## Matching a target density in Fe7Co (Im-3m) by varying the biaxial strain in the (001) plane

The question here is at which biaxial strain in the (001) plane the density of Fe7Co (Im-3m) reaches 7.91 g/cm³, within 0.01 g/cm³. We answer it with EAM calculations in LAMMPS. The calculations are restricted to the following settings: -2, -1, 0, +1 and +2 %.

The first run, at +1 %, gives 7.97 g/cm³. Because stretching a crystal usually lowers its density, a result that is too high tells us which side of the range to try next. We therefore choose +2 % and obtain 7.91 g/cm³. This is within the tolerance, and the search ends with two runs in total.